Which of 13 crystals that contain copper has a density of 5.2 g/cm³, within 0.2 g/cm³? Calculations with PBE in GPAW, one candidate at a time, can find out. Known values of mean atomic mass for all candidates are collected below.

\begin{tabular}{lr}
\hline
candidate & mean atomic mass (u) \\
\hline
La2GaCu (P4/mmm) & 103 \\
CuAuSn2 (Pnnm) & 124 \\
Mn2ZnCu (P4/mmm) & 60 \\
CoCuSeO (R3m) & 54 \\
NbAlCoCu (P4mm) & 61 \\
TiAl4Cu (Amm2) & 37 \\
CuSbTeSe (P3m1) & 98 \\
FeCoCuAu (Pmm2) & 94 \\
GaCuTeSe (Cc) & 85 \\
CuPd (CsCl type) & 85 \\
ScGaCu2O4 (P-3m1) & 38 \\
Ni3Cu3Sn2 (Pm) & 76 \\
CuAuSn (I4/mmm) & 126 \\
\hline
\end{tabular}

Earlier results for crystals that contain copper show that those with a higher mean atomic mass mostly have a higher density as well, which helps guide the choice.

1. A calculation for CuSbTeSe opens the search and yields 6.3 g/cm³.
2. Too high, then. Next is GaCuTeSe, whose mean atomic mass of 85 u is lower, and it yields 5.6 g/cm³.
3. A linear estimate aims at a mean atomic mass of about 78 u, and Ni3Cu3Sn2, at 76 u, is the nearest candidate remaining. It gives 9.2 g/cm³.
4. Against expectation, Ni3Cu3Sn2 lands further from the target. Clearly mean atomic mass alone does not decide the outcome, and the search continues. Since the value is above the target, TiAl4Cu follows, its mean atomic mass of 37 u being lower. It returns 4.0 g/cm³.
5. To bring the value up, a crystal with a higher mean atomic mass is chosen: Mn2ZnCu, at 60 u. It gives 7.4 g/cm³.
6. Joining the last two results with a straight line points to a mean atomic mass of roughly 45 u. That makes ScGaCu2O4, with 38 u, the next choice. It returns 5.2 g/cm³.

This is the crystal the search was looking for, found after six runs.